Calculations with MACE-MPA-0+D3(BJ) in MACE were used to find which of 11 crystals of space group P3m1 that contain sulfur has a Young's modulus of 71 GPa, within 2 GPa. We calculated one candidate at a time.

The volume per atom of each candidate is known from earlier calculations and is listed below.

| candidate | volume per atom (Å³) |
|---|---|
| Mg2ZnTe2S | 28.5 |
| Al2SeS | 23.4 |
| NaLiS2 | 18.5 |
| Sn2Se3S | 25.0 |
| Zn5HgS6 | 20.4 |
| Ga2SeS | 23.4 |
| ZrPtS4 | 20.6 |
| Hg3SeS2 | 27.3 |
| Al8Te3Se3S2 | 26.0 |
| In2SeS | 28.8 |
| WMo3TeS7 | 18.4 |

Earlier results for crystals of space group P3m1 that contain sulfur show that those with a larger volume per atom mostly have a lower Young's modulus. This trend guides the choice of candidates. The first calculation, for Ga2SeS, gave 55 GPa. To raise the result, the next candidate needed a smaller volume per atom. ZrPtS4, with 20.6 Å³, gave 59 GPa. The value was too low. The next candidate, WMo3TeS7, has a smaller volume per atom of 18.4 Å³, and it gave 95 GPa. Drawing a straight line through the last two results gives a volume per atom of about 19.9 Å³ for the target. We chose Zn5HgS6, at 20.4 Å³, and obtained 70 GPa. It is therefore the crystal that was looked for. The search required four runs.